**Searching films with (100) faces that contain germanium for a target ionisation energy**

Using PBE in GPAW 26.7.0, we calculate the ionisation energy of 10 films with (100) faces that contain germanium one at a time until we find one that reaches 4.944 eV within 0.090 eV.

From earlier calculations we already know the band gap of each candidate, as listed in the following table.

\begin{tabular}{lrrr}
\hline
candidate & crystal structure & film & band gap (eV) \\
\hline
MgGeN2(100) & Pna2\_1 & 11.1 Å & 1.277 \\
Si2Ge2SnC(100) & Imm2 & 3.8 Å & 0.823 \\
MgGeO3(100) & C2/m & 11.6 Å & 1.575 \\
Pt3Ge2(100) & Cmcm & 3.5 Å & 0.159 \\
Sc2GeTe3Se(100) & Imm2 & 8.7 Å & 0.499 \\
Ge4Se5S3(100) & C2 & 10.2 Å & 1.315 \\
HfGeO4(100) & Cmmm & 13.1 Å & 1.016 \\
Si3GeSn2(100) & Imm2 & 4.2 Å, H-capped & 1.297 \\
SiGe2Sn(100) & C2/m & 6.8 Å, H-capped & 0.183 \\
Ge5C(100) & Imm2 & 3.8 Å & 0.741 \\
\hline
\end{tabular}

Since earlier results for films with (100) faces that contain germanium mostly pair a larger band gap with a higher ionisation energy, we can use the band gap to steer the search among these candidates. Beginning with Ge4Se5S3(100), we find an ionisation energy of 5.650 eV. As the last result is too high, we pick Si2Ge2SnC(100), whose band gap of 0.823 eV is smaller, and find 4.888 eV. With this result inside the tolerance, we have found the crystal we were looking for.